Using HSE06 in the unnamed code, we look for the share of Nb replaced by Ta at which the elastic constant C13 of Rb2KNb3O9 (P3m1) equals 31.8 GPa to within 1.0 GPa. Only the settings 0, 33.3, 66.7 and 100 % can be computed, and the search is restricted to these values.

Our starting point is 66.7 %, which gives 46.6 GPa. This is too high, and one run does not tell us which way to go, so a second run is made at 0 %. It gives 32.1 GPa. This meets the target of 31.8 GPa within the tolerance, so no further runs are needed.